### Locating the share of Zn replaced by Al at which ZnRh (CsCl type) reaches the wanted bulk modulus

Goal: find the share of Zn replaced by Al at which the bulk modulus of ZnRh (CsCl type) reaches 213.1 GPa, within 0.6 GPa. We run PBEsol calculations in VASP 6.6.1. We can run the calculations only at 0, 25, 50, 75 and 100 %.

First run at 25 %: 204.5 GPa.

The result lies below the target. To find out which way to go, we run at 75 % and get 211.6 GPa.

The value moves toward the target but does not reach it, so we go further to 100 %: 213.0 GPa.

The value is close enough to 213.1 GPa, so the search closes after three runs.

Here are the runs from this entry, in the order they ran.

| share replaced (%) | bulk modulus (GPa) |
|---|---|
| 25 | 204.5 |
| 75 | 211.6 |
| 100 | 213.0 |